Which of the crystals that contain bromine meets a target density

Among 11 crystals that contain bromine, which one reaches a density of 2.71 g/cm³, within 0.07 g/cm³? Calculations with TPSS in VASP 6.6.1 go through them one at a time.

For every candidate, the mean atomic mass is known in advance, as the table shows.

| candidate | mean atomic mass (u) |
|---|---|
| Na2BrCl (P4/mmm) | 40.33 |
| CsPbBr3 (cubic perovskite) | 115.96 |
| NaBr (rock salt) | 51.45 |
| Cs3SbAsBr9 (P3m1) | 93.90 |
| Na4IBr3 (Pm-3m) | 57.32 |
| CsBr (CsCl type) | 106.41 |
| CsNaPdI2Br4 (I-4m2) | 92.86 |
| BaPbAsBr (Pmm2) | 124.84 |
| Na2IBr (P4/mmm) | 63.20 |
| RbSnBr3 (cubic perovskite) | 88.78 |
| Mg2PBr (P-6m2) | 39.87 |

In earlier results for crystals that contain bromine, a higher density mostly came with a higher mean atomic mass, so the mean atomic mass serves as a guide. The first candidate is NaBr, with a density of 3.15 g/cm³. That is too high, so a crystal with a lower mean atomic mass is next: Mg2PBr, whose mean atomic mass is 39.87 u. It gives 2.66 g/cm³. This crystal fits the target, and the search ends here.